Using UPET 0.3.1 with PET-OMat-S, 15 crystals of space group P3m1 are screened one at a time for a transverse speed of sound of 2.042 km/s, within 0.090 km/s. The mean atomic mass of every candidate is already known and is listed below.

| candidate | mean atomic mass (u) |
|---|---|
| CuRhSbAs | 90.78 |
| NiAgAu4Sn6 | 138.89 |
| Al3GaIn2N6 | 38.70 |
| Si12Sn3C | 44.07 |
| InAu2SnSb | 149.85 |
| Al2In4Sb3P3 | 80.95 |
| ZrTaC | 94.73 |
| MgCdCo2O4 | 39.82 |
| HfNbMo2C2 | 81.22 |
| TiTa3N2 | 103.12 |
| AlGa2AsN2 | 44.89 |
| TiAlIr | 89.02 |
| Al2In4P3N3 | 54.02 |
| Ni2PtIrSi2 | 93.48 |
| NiCuIr | 104.82 |

For crystals of space group P3m1, earlier results link a higher mean atomic mass to a lower transverse speed of sound in most cases. The choice of candidates follows that trend.

1. A first calculation for HfNbMo2C2 returns 3.025 km/s.
2. That is too high, so a crystal with a higher mean atomic mass is next: NiCuIr, with a mean atomic mass of 104.82 u. It gives 2.644 km/s.
3. The next choice follows a straight line through the last two results, which reaches the target at a mean atomic mass near 142.11 u. Nearest remaining is NiAgAu4Sn6 (138.89 u), with 1.405 km/s.

Search status: closed without a match. Based on the results so far and the rule guiding the search, the wanted crystal should have a mean atomic mass between 104.82 u and 138.89 u. None of the untried candidates falls in that range. The closest result was that of NiCuIr, at 2.644 km/s.